# Setting the in-plane stress of ZrHf3O8 (P-4m2) by variation of biaxial strain in the (100) plane

The aim was to find the biaxial strain in the (100) plane at which the in-plane stress of ZrHf3O8 (P-4m2) reached −5.54 GPa, within 0.50 GPa. This was determined by calculations with PBEsol in VASP 6.6.1. Runs were possible only at the following settings: -1.6, -0.8, +0.8 and +1.6 %.

Starting at −0.8 %, the calculation gave a value of −2.58 GPa.

The current value was too high, and because more stretching needs more tensile stress, the search turned to the side this implied. At −1.6 % the result was −5.44 GPa.

This value satisfied the tolerance set for the target, and the search finished after two runs in total.